The question was which strain along [110] under uniaxial stress brings the uniaxial stress of BN (zinc blende) to -27.773 GPa, give or take 3.000 GPa. I answered it with PBEsol runs in VASP. We can only run it at -3, -1.5, +1.5 and +3 %.

The first run, at -1.5 %, gave -14.177 GPa. The value so far is too high. We know that more stretching needs more tensile stress. So I tried -3 % next. It gives -29.704 GPa. This lies within the tolerance of the target. The search took two runs. Interpolating between runs, exactly -27.773 GPa would be reached at about -2.81 %.